Searching crystals that contain chlorine for a chosen density

The aim is to find, among 15 crystals that contain chlorine, a crystal with a density of 1.92 g/cm³, allowing 0.20 g/cm³. Calculations with PBEsol in VASP 6.6.1 are done for one candidate after another. The following table gives the mean atomic mass, already available for all candidates.

\begin{tabular}{lr}
\hline
candidate & mean atomic mass (u) \\
\hline
CsRbPbCl6 (F-43m) & 70.9 \\
Li4BrCl3 (Pm-3m) & 26.8 \\
Cs2GeSnCl6 (P4/mmm) & 67.0 \\
Cs2AgSbCl6 (Fm-3m) & 70.8 \\
NiAgAsCl (R3m) & 69.2 \\
Ni3Sb2PCl (C2) & 69.4 \\
Cs2BrCl (P4/mmm) & 95.3 \\
Cs3P2Br4Cl5 (P1) & 68.4 \\
SrHCl (P6\_3/mmc) & 41.4 \\
NaMnCl3 (R-3) & 36.9 \\
In4BrN3Cl2 (Cm) & 65.2 \\
Ni2NCl (P-4m2) & 41.7 \\
CsNiCl3 (R-3m) & 59.6 \\
RbCl3 (I4/mmm) & 48.0 \\
Na4HCl3 (Pm-3m) & 24.9 \\
\hline
\end{tabular}

Earlier results give a useful pointer here: among crystals that contain chlorine, those with a higher mean atomic mass tend, in most cases, to have a higher density as well.

1. For SrHCl, the first candidate, the calculated density is 3.57 g/cm³.
2. Since the value is too high, we move to a crystal with a lower mean atomic mass, namely Na4HCl3 at 24.9 u. Its result is 1.99 g/cm³.

This crystal is therefore the one being looked for, and the search stops.